The question is at which pressure the volume per atom of CaCN2 (R-3m) reaches 11.888 Å³, within 0.100 Å³. Calculations with PBEsol in CP2K 2026.2 answer it. Runs are available only at the following settings: 0, 5, 10 and 20 GPa.

Run one is at 0 GPa. It gives 14.493 Å³.

It is known that pressure lowers the volume per atom. The value reached so far is too high. The next run therefore uses 10 GPa. Its result is 12.899 Å³.

A straight line through the two latest points reaches the target at roughly 16.3 GPa. The setting 20 GPa comes closest. The run there gives 11.884 Å³.

This is close enough to the target. No further runs are needed.